## Searching crystals of the NiAs type for one with a wanted Fermi velocity

Here is how I searched the 10 crystals of the NiAs type for one with a Fermi velocity of 8.092 ×10⁵ m/s, to within 0.200 ×10⁵ m/s. Each Fermi velocity was calculated separately with optB88-vdW in VASP. The mean atomic mass was known beforehand for all candidates, and I have listed it in the table below.

| candidate | mean atomic mass (u) |
|---|---|
| PtSb | 158.4 |
| PdSb | 114.1 |
| NiS | 45.4 |
| NiTe | 93.1 |
| InAs | 94.9 |
| NiSb | 90.2 |
| SiGe | 50.4 |
| PtSn | 156.9 |
| MnAs | 64.9 |
| NiSe | 68.8 |

Earlier results for crystals of the NiAs type show that those with a higher mean atomic mass mostly have a higher Fermi velocity, and I used this to guide the choice. The search began with NiSb, at 6.288 ×10⁵ m/s. That is too low, so next I took a crystal with a higher mean atomic mass: PdSb, whose mean atomic mass is 114.1 u. It gave 8.144 ×10⁵ m/s. This is therefore the crystal the search was meant to find, reached after two runs.